The question for ZnTe (zinc blende) is at which pressure its volume per atom reaches 28.1 Å³, within 0.1 Å³. We answer it with Stillinger-Weber calculations in LAMMPS 22 Jul 2025. We can run the calculations at 0, 0.5, 1, 1.5 and 2 GPa and at no other settings.

Starting point: 0 GPa, which gives 28.4 Å³.

So far the result is too high. We know that pressure lowers the volume per atom, so that points to 1 GPa as the next setting. It gives 27.9 Å³.

A straight line through the last two runs reaches the target at about 0.60 GPa. The nearest available setting is 0.5 GPa, which gives 28.1 Å³.

The search ends here, since this is within the tolerance. Total: three runs.